Finding a crystal with a given Debye temperature among crystals that contain zirconium

Which of 8 crystals that contain zirconium has a Debye temperature of 209 K, within 8 K? We calculate the Debye temperature with SevenNet-0 in SevenNet 0.13.0, one candidate at a time. Each candidate is listed with its mean atomic mass, which is known beforehand.

| candidate | mean atomic mass (u) |
|---|---|
| Zr3Nb3Hg2 (R32) | 119.2 |
| Mg3Zr2O7 (Cmc2_1) | 30.6 |
| Zr4C3O (R-3m) | 52.1 |
| ZrTiMoN3 (P3m1) | 46.2 |
| ZrTiMn2O6 (R3) | 34.5 |
| LiZr2BiO6 (R3) | 49.4 |
| ZrHfTiGeO8 (I-4) | 43.2 |
| ZrHfTa2O8 (Pm) | 63.3 |

We can use a trend from earlier results for crystals that contain zirconium: those with a higher mean atomic mass mostly show a lower Debye temperature.

First, ZrHfTiGeO8 is calculated, with a result of 431 K. The result is too high. Going to a higher mean atomic mass leads us to Zr3Nb3Hg2 (mean atomic mass 119.2 u), with a result of 206 K. So Zr3Nb3Hg2 is the crystal we were looking for, with a result of 206 K.